## Tuning the isotopically pure lattice thermal conductivity at 300 K of LiGeBO4 (I-4) by biaxial strain in the (001) plane

The aim was to find the biaxial strain in the (001) plane at which LiGeBO4 (I-4) has an isotopically pure lattice thermal conductivity at 300 K of 17.1 W/(m K), to within 0.2 W/(m K), using PBEsol calculations in VASP. The available runs are restricted to -0.8, 0, +0.8 and +1.6 %, and intermediate settings were not computed.

The search began at 0 %, where the value is 20.2 W/(m K). As the result is too high and the direction is not yet known, a second run at +1.6 % followed, giving 17.0 W/(m K). This is within the tolerance, which ends the search after two runs. By interpolation between the runs, 17.1 W/(m K) itself corresponds to about +1.550 %.